Finding one of the crystals of space group P4mm that contain copper with the wanted elastic constant C33

We set out to find which of 14 crystals of space group P4mm that contain copper has an elastic constant C33 of 221 GPa, within 4 GPa, calculating the elastic constant C33 with EAM in LAMMPS for one candidate at a time.

The table below lists the volume per atom of the candidates, taken from calculations carried out earlier.

| candidate | volume per atom (Å³) |
|---|---|
| Co2Ni3Cu3 | 11.32 |
| Co3Ni3Cu2 | 11.20 |
| Fe5Co6CuPt2 | 11.54 |
| Cu3Ag3Au2 | 15.19 |
| Co2CuAg | 13.10 |
| TiCoNiCu | 12.90 |
| Fe2Co3Cu3 | 11.61 |
| Co2Cu4PdPt | 12.37 |
| NiCu2Ag | 13.34 |
| CoNiCu2 | 11.44 |
| CoNiCuPt | 11.96 |
| Co3NiCu5Pt | 11.68 |
| CoCu2Pt | 12.14 |
| Fe2Co3Cu2Pt7 | 12.85 |

The selection was guided by the trend seen earlier for crystals of space group P4mm that contain copper, in which a larger volume per atom mostly comes with a lower elastic constant C33. A first calculation, for Co3NiCu5Pt, yielded an elastic constant C33 of 194 GPa. This is too low, so we turned next to a crystal with a smaller volume per atom, namely Co2Ni3Cu3, whose volume per atom is 11.32 Å³. It gave 182 GPa. With Co2Ni3Cu3, the result moved away from the target instead of toward it, a reminder that the volume per atom does not decide everything. The search continued. Since the value lay below the target, the next candidate was Co3Ni3Cu2, which has a smaller volume per atom of 11.20 Å³, and its calculation returned 220 GPa. With this result the sought crystal had been found, and no further candidates were examined.